### Finding a target electron affinity among films with (110) faces

Question: which of these 15 films with (110) faces reaches an electron affinity of 4.122 eV, within 0.100 eV? We answer it with WC in GPAW 26.7.0, one candidate per run. The crystal structures were relaxed beforehand with another method, PBE. We already know the band gap of every candidate from earlier calculations:

| candidate | crystal structure | film | band gap (eV) |
|---|---|---|---|
| PbS(110) | rock salt | 4.2 Å | 1.745 |
| CaSO4(110) | F-43m | 9.1 Å | 4.197 |
| BP(110) | zinc blende | 8.0 Å | 0.552 |
| Al2Ga3N5(110) | – | 8 Å, Al at the surface | 1.453 |
| Ga3B2N5(110) | – | 8 Å, B at the surface | 1.013 |
| ZrHfO4(110) | I4_1/a | 7.2 Å | 3.572 |
| CdSe(110) | zinc blende | 13.2 Å | 1.065 |
| SiO2(110) | C222_1 | 13.1 Å | 1.655 |
| ZnTe(110) | zinc blende | 6.6 Å | 1.740 |
| SnS2(110) | Fd-3m | 5.3 Å | 1.095 |
| ZnSe2(110) | Pa-3 | 6.7 Å | 0.672 |
| K2BrCl(110) | P4/mmm | 13.1 Å | 4.601 |
| GaP(110) | zinc blende | 7.8 Å | 1.286 |
| GaN(110) | zinc blende | 6.4 Å | 1.566 |
| InAs(110) | zinc blende | 6.6 Å | 0.489 |

Earlier results for films with (110) faces show a pattern. Those with a larger band gap mostly have a smaller electron affinity. This guides our choice.

The first candidate is CaSO4(110). The calculation gives 2.440 eV. The result is too low, so we go to a smaller band gap. The next candidate is ZnTe(110) (band gap 1.740 eV). We get 3.546 eV. This falls short. We try CdSe(110), with a smaller band gap of 1.065 eV. It gives 4.671 eV. The linear estimate for the band gap is about 1.394 eV. No crystal left matches it exactly. Al2Ga3N5(110) comes closest with 1.453 eV and gives 3.925 eV. From the last two points, a straight line suggests a band gap near 1.351 eV. We take GaP(110), which has 1.286 eV. The result is 4.088 eV. This value is close enough to 4.122 eV. We have found our crystal.